### Selecting a crystal from crystals that contain titanium by its density of states near the Fermi level

The task is to identify, among 10 crystals that contain titanium, a crystal whose density of states near the Fermi level equals 0.83 states/eV per atom within 0.03 states/eV per atom. Calculations are performed with revPBE in SIESTA for one candidate at a time. The structures used here were not relaxed in the present calculations but had previously been relaxed with r2SCAN.

Already available for every candidate is the mean atomic mass, listed in the following table.

| candidate | structure | mean atomic mass (u) |
|---|---|---|
| BaTiGe | P4/nmm | 86 |
| ZrTiW2N4 | I-4m2 | 70 |
| Ti2V2Si3Ge | Pm | 44 |
| ZrHf2TiN4 | I-4m2 | 69 |
| TiPtSi2 | Pmma | 75 |
| ZrTiNb2N4 | I-4m2 | 48 |
| Sr2LaTiO6 | Fm-3m | 46 |
| TiSi | Pnma | 38 |
| HfTi3 | P6_3/mmc | 81 |
| LaTi3Si4 | Pm | 49 |

Earlier results for crystals that contain titanium show that those with a higher mean atomic mass mostly also have a higher density of states near the Fermi level, and this guides the choice of the next candidate.

The first candidate is TiSi, for which the density of states near the Fermi level comes out as 0.31 states/eV per atom. The result is below the target, so we continue with TiPtSi2, a candidate with a higher mean atomic mass (75 u), and obtain 0.52 states/eV per atom. Since the result lies below the target, we turn to a crystal with a higher mean atomic mass, namely BaTiGe at 86 u. It gives 1.20 states/eV per atom. By a straight line through the last two results, the target lies near a mean atomic mass of 80 u. HfTi3 comes closest among the rest (81 u) and gives 1.06 states/eV per atom. In total, four runs were carried out, and the search ends without locating the wanted crystal. From the trend in the results and the guiding rule, its mean atomic mass ought to lie between 75 u and 81 u, but the remaining candidates all fall outside this window. The nearest value found belongs to HfTi3 and amounts to 1.06 states/eV per atom.